We want to find the biaxial strain in the (001) plane at which YZn (CsCl type) has a c-axis product of resistivity and mean free path of 11.42 ×10⁻¹⁶ Ω m², give or take 0.50 ×10⁻¹⁶ Ω m². To find it, we run PBEsol in the unnamed code. Runs exist for -2, -1, +1 and +2 %. Those are the only settings we can pick from.

Starting at +1 %, the result is 10.59 ×10⁻¹⁶ Ω m². We're below the target, and from one run we can't see which way to go. The next run, at -1 %, gives 9.29 ×10⁻¹⁶ Ω m². A straight line through the last two results hits the target at roughly +2.3 %. The nearest setting to that is +2 %, which gives 12.96 ×10⁻¹⁶ Ω m². Here we run out of settings. The target, 11.42 ×10⁻¹⁶ Ω m², falls between the results for +1 % and +2 %, which sit next to each other in the list, yet both miss the tolerance. The nearest is +1 % with 10.59 ×10⁻¹⁶ Ω m², and a linear estimate between them puts the target at roughly +1.4 %.